### The strain along [110] under uniaxial stress required for a chosen uniaxial stress in Li3Sb (Fm-3m)

The problem is to find the strain along [110] under uniaxial stress at which the uniaxial stress of Li3Sb (Fm-3m) reaches 0.5 GPa, within 0.1 GPa. Calculations with MACE-MPA-0 in MACE are used to answer it. Calculations are available only at the following settings: -1.6, -0.8, +0.8 and +1.6 %.

Starting at +1.6 %, we obtain 1.0 GPa. As the value found so far is too high and more stretching needs more tensile stress, the search continues with +0.8 %. The result at this setting is 0.5 GPa. The result therefore meets the target within the tolerance. In total, two runs were needed.